**Crystals of 5 elements screened for Young's modulus**

The task is to find which of 9 crystals of 5 elements has a Young's modulus of 72.16 GPa, within 9.00 GPa. The Young's modulus is calculated for one candidate at a time with PBEsol in the unnamed code.

Values of formation energy for each candidate, from earlier calculations, are listed below.

| candidate | formation energy (eV/atom) |
|---|---|
| ZrTaNbVC4 (R3m) | -0.66 |
| BaSrHfTiO6 (Pmmm) | -3.31 |
| ZrSiGeSnO8 (P-1) | -2.34 |
| Zn2Cd2TeSe2S (P3m1) | -0.53 |
| ScAlGaInO6 (R3) | -2.53 |
| Mg2CoNi4RhC2 (I4/mmm) | -0.18 |
| Ti2Al2Cu2PtIr (P-4m2) | -0.69 |
| Li4TaV2BiO12 (R3) | -2.14 |
| BeCu2SiSeS3 (Cm) | -0.57 |

Earlier results for crystals of 5 elements show that those with a higher formation energy mostly have a lower Young's modulus. This guides the choice of candidates. The first candidate is Zn2Cd2TeSe2S. Its Young's modulus comes out as 51.07 GPa. Since the value is below the target, ZrTaNbVC4 is chosen next for its lower formation energy of -0.66 eV/atom. It yields 499.96 GPa. Above target. Next is BeCu2SiSeS3, with a higher formation energy (-0.57 eV/atom). Result: 106.85 GPa. Search status: closed, no match. Expected formation energy of the wanted crystal: -0.57 eV/atom to -0.53 eV/atom, as inferred from the completed runs and the search rule. Untried candidates in this interval: none. Closest result: Zn2Cd2TeSe2S, with 51.07 GPa.